For RbBr (rock salt), we look for the biaxial strain in the plane normal to [001] that brings the volume per atom to 44.7 Å³, allowing a deviation of 0.2 Å³, and we do so by running PBE calculations in the unnamed code. The calculations, however, can be carried out only at -2.5, 0, +2 and +3 %, so any answer has to come from among these settings.

At 0 %, the first calculation gives a value of 43.2 Å³.
We know that stretching a crystal usually gives it more volume. With the current value too low, this points us toward +2 %, and the run there gives 44.7 Å³.
Since this is within the tolerance of the target, the search ends at this point.